I looked for the pressure at which the basal-plane product of resistivity and mean free path of Re (hcp) comes to 6.677 ×10⁻¹⁶ Ω m², within 0.010 ×10⁻¹⁶ Ω m², using PBEsol in the unnamed code. Runs are possible only at 0, 2.5, 5, 7.5 and 10 GPa.

Run one, at 0 GPa: 6.855 ×10⁻¹⁶ Ω m². With the first run at the limit of the range giving a value that was too high, every remaining setting lies on one side of it. Next in line was 2.5 GPa, which gave 6.793 ×10⁻¹⁶ Ω m².

Drawing a straight line through the last two results puts the target near 7.2 GPa. I ran the nearest setting, 7.5 GPa, and got 6.682 ×10⁻¹⁶ Ω m². The result is within the tolerance. The search is finished after three runs.

For reference, the full list of runs, oldest first:

\begin{tabular}{lr}
\hline
pressure (GPa) & basal-plane product of resistivity and mean free path (×10⁻¹⁶ Ω m²) \\
\hline
0 & 6.855 \\
2.5 & 6.793 \\
7.5 & 6.682 \\
\hline
\end{tabular}